## A crystal with a chosen density among crystals of space group P3m1 that contain selenium

This search covers 16 crystals of space group P3m1 that contain selenium. The target density is 7.66 g/cm³, within 0.20 g/cm³. Candidates are calculated one after the other with PBE+D3(BJ) in VASP.

The mean atomic mass is already known for each candidate:

```
candidate     mean atomic mass (u)
HfSnSe3S                     94.36
Mo4Te3Se5                    96.79
Hf2SeS3                      88.69
W2TeSe3                     122.03
Mo2TeSeS2                    77.10
Ti4TeSe3S4                   57.02
Al8Se7S                      50.04
ReMoSe3S                     91.86
Pt2Mo2Te3Se5                113.31
Zn3Te2Se                     88.39
Fe3Se2S                      59.59
Pt3Te3Se2S                  128.67
Nb2Mo2Se5S3                  72.40
Mo4Se5S3                     72.90
ReWTe2Se2                   130.53
Ti3Se4S2                     58.18
```

For crystals of space group P3m1 that contain selenium, earlier results link mean atomic mass and density. A higher mean atomic mass mostly comes with a higher density. The choice below follows this.

First candidate: Mo4Se5S3. Its density comes out at 6.45 g/cm³. The result is too low. Next is a crystal with a higher mean atomic mass: Hf2SeS3, with 88.69 u. It gives 6.64 g/cm³. Too low. So the next candidate has a higher mean atomic mass. This is Mo4Te3Se5, at 96.79 u. Result: 7.54 g/cm³. This crystal is the one sought. The search ends.